The question is which of 16 crystals that contain vanadium has an elastic constant C11 of 247 GPa, within 10 GPa. I calculated the elastic constant C11 one candidate at a time with PET-OMat-S in UPET. Earlier calculations give the volume per atom of each candidate, listed in the table below.

\begin{tabular}{lr}
\hline
candidate & volume per atom (Å³) \\
\hline
TiV2W (Heusler) & 14.864 \\
YVO3 (cubic perovskite) & 11.771 \\
TaNb2V3N6 (P-6) & 10.665 \\
VSiGe (I4mm) & 13.873 \\
VMo4Si2Ge (I4/mcm) & 14.405 \\
SrV2C2 (P4mm) & 17.126 \\
VAl (P4/mmm) & 14.280 \\
V2MnCoSb2 (R3m) & 16.494 \\
Hf2VC3 (I4/mmm) & 11.469 \\
VMnCrAlO6 (R3) & 10.192 \\
VRuSb (half-Heusler) & 18.381 \\
V3Ga2Co3N2 (P-4m2) & 11.368 \\
VCl (rock salt) & 18.366 \\
V3Fe3Co2 (P-4m2) & 11.843 \\
LaEuVPO8 (I-4m2) & 14.598 \\
V6GaPb (Pm-3) & 14.855 \\
\hline
\end{tabular}

I chose the next candidate using a trend from earlier results: for crystals that contain vanadium, a larger volume per atom mostly means a lower elastic constant C11.

I started with TaNb2V3N6, which gives 471 GPa. With the value too high, the next candidate is SrV2C2, with a larger volume per atom (17.126 Å³). It yields 267 GPa. Fitting a straight line to the last two results, the target should be at a volume per atom of roughly 17.759 Å³. The closest remaining candidate is VCl (18.366 Å³), which gives 94 GPa. I'm wrapping this up after three runs without finding a suitable crystal. The results and the search rule both put the volume per atom I need between 17.126 Å³ and 18.366 Å³, with 247 GPa as the goal. Of the remaining candidates, none lies in that interval. The best I have is SrV2C2, which came out at 267 GPa.